From 14 crystals of two elements, a crystal with an electronic permittivity of 4.661, within 0.100, is to be found. Candidates are calculated singly with PBEsol in Quantum ESPRESSO. Prior to these calculations, the structures had been relaxed with PBE.

The table below lists the minimum direct gap of every candidate, as obtained in earlier calculations.

```
candidate           minimum direct gap (eV)
SrC2 (I4/mmm)                           2.4
SiO2 (rutile)                           5.0
BeF2 (P3_121)                           8.4
AlN (wurtzite)                          4.0
BaC2 (I4/mmm)                           2.2
AlAs (zinc blende)                      1.7
AlN (zinc blende)                       3.9
BeF2 (rutile)                           8.6
MgF2 (rutile)                           6.7
SnO2 (I4_1/amd)                         1.5
PbF2 (fluorite)                         4.5
NaF (rock salt)                         6.0
TiO2 (Fd-3m)                            3.2
La2O3 (P-3m1)                           3.9
```

In choosing among the candidates, use is made of the observation that, for crystals of two elements, a larger minimum direct gap mostly goes with a lower electronic permittivity. First, SiO2 is calculated. Its electronic permittivity is 3.511. Since the value is too low, La2O3 is calculated next for its smaller minimum direct gap of 3.9 eV. The result is 4.806. From a straight line through the two latest results, a minimum direct gap of about 4.0 eV is expected. Of the remaining crystals, AlN (wurtzite) (4.0 eV) is nearest, giving 4.610. The search among the crystals ends here, since this one fulfils the condition.